# Search over biaxial strain in the (001) plane for a target shear modulus in B3AsN2 (I-4m2)

The task is to find the biaxial strain in the (001) plane at which the shear modulus of B3AsN2 (I-4m2) reaches 233 GPa, within 1 GPa, using PBEsol calculations in Quantum ESPRESSO 7.5. The available settings were limited to -1.6, -0.8, 0, +0.8 and +1.6 %.

With the setting at 0 %, the first result is 223 GPa.

A second run at +1.6 % is needed, because the value is too low and one point alone does not show the direction. It gives 212 GPa.

Linear estimation from the last two runs gives about -1.45 %. At -1.6 %, the closest setting available, the result is 233 GPa.

With this value inside the tolerance, the search stops after three runs.